**Screening crystals of space group P-3m1 that contain selenium for a given effective hole mass**

The aim is to find, among 8 crystals of space group P-3m1 that contain selenium, one whose effective hole mass equals 0.81 mₑ within 0.02 mₑ. Candidates are calculated one at a time with rev-vdW-DF2, using VASP. Values of minimum direct gap for all candidates, known from earlier calculations, are collected in the table below.

<table>
<tr><th>candidate</th><th>minimum direct gap (eV)</th></tr>
<tr><td>ZnCdSe2</td><td>0.87</td></tr>
<tr><td>Ca2Bi2Se5</td><td>0.76</td></tr>
<tr><td>Mg2In2Te2Se3</td><td>1.13</td></tr>
<tr><td>Sr2Bi2Se5</td><td>0.58</td></tr>
<tr><td>ZrSn3Se4S4</td><td>0.87</td></tr>
<tr><td>Ge2Bi2Se5</td><td>0.30</td></tr>
<tr><td>Ba2Bi2Se5</td><td>0.45</td></tr>
<tr><td>Pb2Bi2Se5</td><td>0.35</td></tr>
</table>

Earlier results for crystals of space group P-3m1 that contain selenium show that those with a larger minimum direct gap mostly have a larger effective hole mass. This guides the choice of candidates.

As the first candidate, Pb2Bi2Se5 has an effective hole mass of 0.18 mₑ.

To raise the result, we select ZnCdSe2, with a larger minimum direct gap of 0.87 eV. Its value is 0.80 mₑ.

The search is thus complete after two runs, with this crystal as the result.